# Search for a target work function among films that contain germanium

To identify which of 11 films that contain germanium has a work function of 4.322 eV within 0.020 eV, we compute the work function of individual candidates sequentially with r2SCAN in the unnamed code. Earlier calculations provide the mean nearest-neighbour distance for every candidate, as summarised in the following table.

\begin{tabular}{lrrr}
\hline
candidate & crystal structure & film & mean nearest-neighbour distance (Å) \\
\hline
CoNiSi3Ge(11-20) & – & 8 Å, Co at the surface & 2.321 \\
NbGe2(11-20) & P6\_222 & 5.8 Å & 2.627 \\
W2MoSi4Ge2(100) & Fmm2 & 9.2 Å & 2.537 \\
Th3Hf2Ge10(001) & – & 10 Å, Hf at the surface & 2.713 \\
NiPtGe(100) & Pmmn & 9.8 Å & 2.354 \\
WGe2(101) & I4/mmm & 6.1 Å & 2.637 \\
NiPd2IrGe2(010) & P2\_1/m & 3.8 Å & 2.428 \\
WGe(001) & P2\_13 & 12.5 Å & 2.512 \\
Pt2SiGe(100) & Pmma & 5.0 Å & 2.437 \\
Si3Ge4C(11-20) & R3m & 5.6 Å & 2.213 \\
WSiGe(110) & – & 14 Å, Ge at the surface & 2.562 \\
\hline
\end{tabular}

For films that contain germanium, prior data suggest that the mean nearest-neighbour distance and the work function move in opposite directions: a larger mean nearest-neighbour distance mostly coincides with a smaller work function. This relation is used to guide the search.

For the first candidate, NiPd2IrGe2(010), the calculation yields 4.866 eV. This result is too high, so a crystal with a larger mean nearest-neighbour distance is chosen next: Th3Hf2Ge10(001), with a mean nearest-neighbour distance of 2.713 Å. It gives 4.318 eV. This identifies the crystal sought, and no further candidates need to be examined.